Search over biaxial strain in the (111) plane for AlN (rock salt). Target maximum zone-centre phonon frequency without LO shift: 497 cm⁻¹ within 4 cm⁻¹. Each run is a PBE+D2 calculation in Quantum ESPRESSO. The choice is limited to -1.6, -0.8, 0, +0.8 and +1.6 %. Runs at other settings are not possible.

At 0 %, the first calculation gives 461 cm⁻¹. The value lies below the target. A second run at +1.6 % should show the direction. It gives 426 cm⁻¹. Drawing a straight line through the two latest runs points to about -1.65 %. So the next run is at -1.6 %, which gives 499 cm⁻¹. The target was 497 cm⁻¹. This result is within the tolerance. No further runs are needed.